For LaLuO3 (P3m1) I look for the pressure that brings the lattice parameter c to 5.683 Å within 0.030 Å. The runs are PBEsol calculations done in GPAW. For this question I am restricted to runs at 0, 3, 6 and 12 GPa.

The run at 0 GPa comes first and gives 5.878 Å. With the value too high at this point, I use the fact that pressure usually shortens the lattice parameters. Accordingly I run 6 GPa next, which gives 5.728 Å. The last step went the right way but not far enough, so I go on to 12 GPa. It gives 5.603 Å. Since the settings 6 GPa and 12 GPa are adjacent and bracket 5.683 Å without either coming within the tolerance, no setting satisfies the target. I take 6 GPa, with 5.728 Å, as the closest result. Linear interpolation between the two suggests about 8.2 GPa.